The aim was to find the strain along [100] under uniaxial stress for which the band gap of Sr2Li2TeC (Pmn2_1) equals 0.63 eV to within 0.01 eV. To this end, PBEsol calculations were run with VASP. Only the settings -1.6, -0.8, 0, +0.8 and +1.6 % can be used for the runs.

The starting point was 0 %, for which 0.60 eV was found. The first value lies below the target. To establish which way to proceed, a second run was carried out at +1.6 %. The result was 0.66 eV. Drawing a straight line through the last two points yields about +0.80 % for the target. The next run was therefore performed at +0.8 %, giving 0.63 eV. This lies within the tolerance, and the search is ended.